## Locating the pressure at which KZnF3 (cubic perovskite) attains a prescribed minimum direct gap

This section follows a search for the pressure that gives KZnF3 (cubic perovskite) a minimum direct gap of 9.584 eV, within 0.040 eV, the minimum direct gap being calculated with GLLB-SC in GPAW 26.7.0. The geometries on which these values rest were obtained earlier by relaxation with r2SCAN. Runs are possible at no settings other than 0, 3, 6 and 12 GPa, so the question can be answered only to within the spacing of this set.

The search opens with a run at 3 GPa, which gives 8.955 eV. The value is below the target, and a single run leaves open which way to go. A further run is therefore made at 6 GPa, with the result 9.185 eV. A linear estimate from the last two results places the target at about 11.2 GPa, so the next run is made at 12 GPa, the closest setting available, and gives 9.592 eV. This lies within the tolerance, and the search ends here.